Finding the biaxial strain in the (001) plane at which Ba2NbFeO6 (P4/mmm) reaches a chosen volume per atom

The question here is at which biaxial strain in the (001) plane the volume per atom of Ba2NbFeO6 (P4/mmm) reaches 14.25 Å³, within 0.04 Å³. Calculations with CHGNet 0.3.0 in the chgnet package answer it. Since the calculations can only be done at -3, -1.5, 0, +1.5 and +3 %, the question really comes down to which of these settings gets closest.

At 0 %, the starting point, the result is 14.02 Å³. The current result is too low, and stretching a crystal usually gives it more volume. Putting those two together, the next setting to try was +1.5 %. It gave 14.23 Å³. This is close enough to the target of 14.25 Å³, and the search ends after two runs.